## Single layers that contain sulfur with a chosen electron affinity

Question: which of 14 single layers that contain sulfur has an electron affinity of 3.899 eV, within 0.060 eV? The electron affinity is calculated with HSEsol in VASP, one candidate at a time. A relaxation with PBEsol preceded these calculations.

We start from known values. Earlier calculations give the following band gap for the candidates:

```
candidate	band gap (eV)
Zr2SeS3	1.43
HfS3	1.85
BiSbS3	1.24
ZrTiSeS2O3	1.41
TiS3	1.08
ZrHfTiSnS8	1.45
In2SeS	2.60
ZrS3	1.91
PtS2	2.61
Hf2Se3S	1.18
Ga2SeS	3.06
Sb4Se5S	1.55
PtSnSe2S2	1.53
Hf2SnS6	1.83
```

Earlier data on single layers that contain sulfur help here. Those with a larger band gap tend to have a smaller electron affinity. So the band gap points to the next candidate. Start with ZrS3. Result: 4.647 eV. The last result is too high. So a crystal with a larger band gap is next: PtS2, with 2.61 eV. It gives 4.398 eV. The result is above the target. So the next pick is Ga2SeS, with a larger band gap of 3.06 eV. It gives 3.521 eV. Summary of the search. Expected range of the band gap: 2.61 eV to 3.06 eV. Untried candidates in that range: none. Closest result: Ga2SeS, with 3.521 eV. The search ends without finding the wanted crystal.